Calculations at the r2SCAN level in Quantum ESPRESSO were used to locate the strain along [110] under uniaxial stress at which RbCl (CsCl type) attains a minimum direct gap of 5.84 eV, to within 0.01 eV. Prior to these calculations, all structures were relaxed with PBEsol. Runs can be carried out only at 0, +1.2, +2.4 and +3.6 %, with no intermediate settings.

At 0 %, the initial run returns 5.88 eV.
With the first run placed at one end of the range of settings and its result too high, all remaining candidates lie on a single side. Among them, +2.4 % comes next, and it gives 5.80 eV.
According to a linear estimate from the last two runs, the target is reached at about +1.2 %. At +1.2 %, the closest available setting, we find 5.84 eV.
The target is met at +1.2 %, where we obtain 5.84 eV, after a total of three runs.

For completeness, every run discussed in this section is collected in the following table in chronological order.

\begin{tabular}{lr}
\hline
strain (\%) & minimum direct gap (eV) \\
\hline
0 & 5.88 \\
2.4 & 5.80 \\
1.2 & 5.84 \\
\hline
\end{tabular}